My question here is simple: what biaxial strain in the (0001) plane brings the in-plane stress of Ta2Nb2WC5 (R-3m) to -12.495 GPa, give or take 1.000 GPa? To find out, I ran r2SCAN calculations in VASP 6.6.1. I could only run the calculations at -2, -1, +1 and +2 %, so the answer has to come from those settings.

The first calculation, at +1 %, comes out at 5.951 GPa. So far the value was too high. It is well established that more stretching needs more tensile stress, so the next setting to try was -1 %, and it gave -6.217 GPa. The linear estimate from the last two runs is about -2.0 %. The nearest setting I can use is -2 %, which gives -12.825 GPa. That is close enough to the target of -12.495 GPa, so the search ends after three runs.